# The biaxial strain in the (0001) plane at which YNb3Mn3Ge6 (P6mm) reaches a target mean nearest-neighbour distance

We want to find the biaxial strain in the (0001) plane at which the mean nearest-neighbour distance of YNb3Mn3Ge6 (P6mm) reaches 2.5603 Å, within 0.0009 Å. We answer this with calculations using PBEsol in the unnamed code. Only the following settings are possible for the runs: -1.6, -0.8, 0, +0.8 and +1.6 %.

The first result, at -0.8 %, is 2.5556 Å. It is known that stretching a crystal usually moves its atoms apart. The current value is too low, so the next setting was +0.8 %. This run gave 2.5644 Å.

The last two runs give a linear estimate of about +0.05 %. The nearest available setting is 0 %. It gives 2.5600 Å. This is within the tolerance, and the search is finished.